The task is to find, among 10 crystals of space group C2/m, a crystal with a Young's modulus of 68.12 GPa, within 3.00 GPa. Each candidate is calculated in turn with SevenNet-l3i5+D3(BJ) in SevenNet 0.13.0.

For each candidate, the formation energy is known from earlier calculations and appears below.

```
candidate,formation energy (eV/atom)
MgZnH4O4,-1.4761
LaTaPb2O6,-2.3668
Sc4InN5,-1.6580
Sb2Te2Se,-0.1859
Na3Li3CdBr8,-1.6160
MgGeO3,-2.1199
Zn3Bi2S2Cl8,-0.9821
Li2YBiS4,-1.4339
Cd3Bi2S2Cl8,-0.9864
Hg3Bi2S2Cl8,-0.8464
```

Earlier results for crystals of space group C2/m show that those with a higher formation energy mostly have a lower Young's modulus. We use this to guide the choice. The search begins with MgZnH4O4, which gives 95.55 GPa. Since the result is above the target, we pick a crystal with a higher formation energy, namely Li2YBiS4 (-1.4339 eV/atom). It gives 68.85 GPa. That matches the target of 68.12 GPa, so this is the crystal we were looking for, found after two runs.